### A search among single layers for a wanted electron affinity

Among 9 single layers, which one has an electron affinity of 4.02 eV, within 0.05 eV? To answer this, we calculate the electron affinity with r2SCAN in VASP, one candidate after another. Each structure had first been relaxed with a different method, LDA. The table below gives the band gap of each candidate, taken from earlier calculations.

| candidate | band gap (eV) |
|---|---|
| Ge2SeS | 1.21 |
| TaVPbS6 | 0.61 |
| Sb2Te3 | 0.94 |
| Ge4SeS3 | 1.32 |
| GeS | 1.47 |
| Sb2TeS2 | 0.89 |
| Sb2Se3 | 1.03 |
| Ge4Se3S | 1.09 |
| MnSnP2Se4S2 | 1.25 |

The choice is guided by a trend. For single layers, those with a larger band gap mostly show a smaller electron affinity.

First, TaVPbS6 is calculated. Its electron affinity is 5.62 eV. This is too high. The next candidate should have a larger band gap. We take Ge2SeS, with a band gap of 1.21 eV. It gives 3.09 eV. A linear estimate from the last two results points to a band gap near 0.99 eV. The closest candidate left is Sb2Se3, with 1.03 eV. Its value is 4.21 eV. The last two results define a straight line. It reaches the target at a band gap of about 1.06 eV. Among those left, Ge4Se3S is closest, at 1.09 eV, and gives 3.15 eV. This search closes without a result after four runs. Its guiding rule and the values found so far point to a band gap above 1.03 eV and below 1.09 eV. No candidate left untried lies in that window. The best approach was 4.21 eV, for Sb2Se3.